**Pressure and the lattice parameter a of GaIn3Pt2 (P-4m2)**

The question addressed here is at which pressure the lattice parameter a of GaIn3Pt2 (P-4m2) comes to 4.49 Å, allowing a deviation of 0.01 Å. Calculations with PBE, run in GPAW 26.7.0, are used to answer it. Because runs are possible only at 0, 1.5, 3 and 4.5 GPa, any setting outside this list lies beyond what the data set can address.

The search begins at 4.5 GPa, where the result is 4.43 Å. The value so far was too low, and since pressure usually shortens the lattice parameters, the search moved to 3 GPa, which gave 4.45 Å.

A straight line through the last two runs reaches the target at about 0.0 GPa. The nearest available setting is 0 GPa, and the run there gives 4.49 Å. As this lies within the tolerance of the target, the search ended at this point.

All of the runs discussed so far are collected in the following table, in the order in which they were made.

```
pressure (GPa)  a (Å)
4.5              4.43
3                4.45
0                4.49
```